The aim was to find the pressure at which the minimum direct gap of ZnSe (zinc blende) reached 1.47 eV, within 0.01 eV. Each run was a PBE calculation in FLEUR MaX-R8.1. Before these calculations, all structures were relaxed with PBEsol. The settings open to the runs were limited to 0, 0.5, 1 and 2 GPa.

At 0.5 GPa, the first result was 1.40 eV. The result lay below the target, and a second point was needed to find the direction. At 1 GPa the value was 1.43 eV. From the last two runs, a linear estimate placed the target near 1.67 GPa. The closest setting that could be used was 2 GPa, where the value was 1.49 eV. Since 1 GPa and 2 GPa are neighbouring settings and their results enclosed 1.47 eV, no further runs were possible. Neither was within the tolerance. The closest value, 1.49 eV, came from 2 GPa, and a straight line between the two results reached the target at about 1.67 GPa.